Among 13 crystals that contain barium, we searched for one with a maximum zone-centre phonon frequency without LO shift of 194.0 cm⁻¹ to within 20.0 cm⁻¹. Each candidate was calculated in turn with MACE-MPA-0 as implemented in MACE. For each candidate, the mean nearest-neighbour distance has been calculated previously. The values are collected below.

| candidate | mean nearest-neighbour distance (Å) |
|---|---|
| BaCaZr2O6 (Pmm2) | 2.187 |
| Ba2MoPbO6 (P4/mmm) | 2.245 |
| Ba2LiBrO6 (Fm-3m) | 2.088 |
| Ba2Hf2Te3Se3 (P-6m2) | 2.967 |
| Ba2VMoO6 (P4/mmm) | 2.189 |
| Ba3ZrHfO7 (I4mm) | 2.278 |
| BaSrTa2O6 (P4/mmm) | 2.208 |
| BaRu2PbO6 (I-42m) | 2.155 |
| Ba3Ca2Bi3 (P-4m2) | 3.532 |
| BaMoSb2 (I4/mmm) | 3.014 |
| Ba3NbRhO7 (I4mm) | 2.206 |
| BaMgCd2O4 (P4/mmm) | 2.303 |
| BaSr2Ti3O9 (P-3m1) | 2.144 |

Earlier results for crystals that contain barium show that those with a larger mean nearest-neighbour distance mostly have a lower maximum zone-centre phonon frequency without LO shift. This trend guides the choice of candidates.

1. For the first candidate, Ba2LiBrO6, the maximum zone-centre phonon frequency without LO shift came out as 570.8 cm⁻¹.
2. The value was too high. The next candidate, Ba2Hf2Te3Se3, has a larger mean nearest-neighbour distance of 2.967 Å, and it gave 188.0 cm⁻¹.

It is therefore the crystal that was looked for. The search required two runs.